Our task is to find a crystal. It should have a shear modulus of 54.58 GPa, within 4.00 GPa. The candidates are 10 crystals of space group Pnma, and we calculate them one by one with PET-OMat-S in UPET 0.3.1. Here is a table of the mean nearest-neighbour distance for all candidates. The values come from earlier calculations.

| candidate | mean nearest-neighbour distance (Å) |
|---|---|
| NiReP | 2.26 |
| ZnSbS | 2.49 |
| ZnBiS | 2.53 |
| LiNiP | 2.35 |
| BaHfTe3 | 3.00 |
| MnCoB | 2.12 |
| PtSi | 2.43 |
| AgBiS | 2.54 |
| ZnAsS | 2.38 |
| PtWSi | 2.40 |

Earlier work on crystals of space group Pnma gives us a hint. If the mean nearest-neighbour distance is larger, the shear modulus is mostly lower. We follow this hint when choosing.

The search starts at BaHfTe3. There the shear modulus is 21.11 GPa. This result is too low. So we pick a crystal with a smaller mean nearest-neighbour distance. We choose AgBiS, whose mean nearest-neighbour distance is 2.54 Å. It gives 6.75 GPa. With AgBiS, we got further from the target. The rule of thumb did not work here. Other things besides the mean nearest-neighbour distance matter. The search goes on. With the result too low, the next choice is LiNiP, which has a smaller mean nearest-neighbour distance (2.35 Å). The calculation gives 54.53 GPa. So this crystal matches the target of 54.58 GPa. We can stop the search now.